The band gap of Se (P3_221) as a function of biaxial strain in the (0001) plane

The aim is to find the biaxial strain in the (0001) plane at which the band gap of Se (P3_221) reaches 1.01 eV, within 0.02 eV. This is determined by a series of HSE06@PBE calculations in GPAW 26.7.0. The calculations were performed on structures that had been relaxed with PBE+D3(BJ) beforehand. Calculations are available only at the following settings: -1.6, -0.8, 0, +0.8 and +1.6 %.

At −0.8 %, the initial calculation yields 0.92 eV. This is below the target, and a single run does not show in which direction to move. A second run is therefore made at −1.6 %, giving 0.84 eV. Drawing a straight line through the two most recent points, one expects the target at roughly +0.10 %. The run at 0 %, the nearest available setting, gives 1.00 eV. This value satisfies the tolerance, and the search therefore ends.

The following table summarises all runs in the sequence in which they were performed.

```json
[
  {"strain (%)": -0.8, "band gap (eV)": 0.92},
  {"strain (%)": -1.6, "band gap (eV)": 0.84},
  {"strain (%)": 0, "band gap (eV)": 1.00}
]
```